We seek the biaxial strain in the (10-10) plane at which BaMg2P2 (P-3m1) has a volume per atom of 24.926 Å³, within 0.070 Å³. The calculations use PBE in VASP 6.6.1. We can run the calculation at -1.2, 0, +1.2 and +2.4 %, and at no other setting.

First run: at 0 %, the value is 25.402 Å³.

The value so far is too high. We know that stretching a crystal usually gives it more volume. The next setting is therefore -1.2 %. It gives 24.969 Å³.

That lies within the tolerance. The search took two runs.